The task is to find the pressure that brings the lattice parameter b of NiRu3 (Pmmm) to 3.6956 Å, within 0.0010 Å, with PBEsol calculations in GPAW. No settings other than 0, 2.5, 5 and 7.5 GPa were accessible to the calculations.

The search starts at 0 GPa, which gives 3.7057 Å. Since pressure usually shortens the lattice parameters and the present value is too high, 5 GPa is the natural next setting. It yields 3.6859 Å. A straight line through the last two runs reaches the target at about 2.6 GPa. The nearest available setting, 2.5 GPa, gives 3.6956 Å. With this value inside the tolerance, no further runs are needed.